For Mg14SiBi (Amm2), the biaxial strain in the (001) plane required for a strain normal to the plane of 0.7 % within 0.1 % is located by successive PBE runs in VASP 6.6.1. Calculations are available only at the following settings: -1.5, -0.75, +0.75 and +1.5 %.

The first run, at +0.75 %, gives -0.5 %. It is known that a crystal that is stretched in a plane usually gets thinner across it. As the value so far is too low, the search moves to -0.75 %, which gives 0.7 %. The target of 0.7 % is thus reached within tolerance after two runs.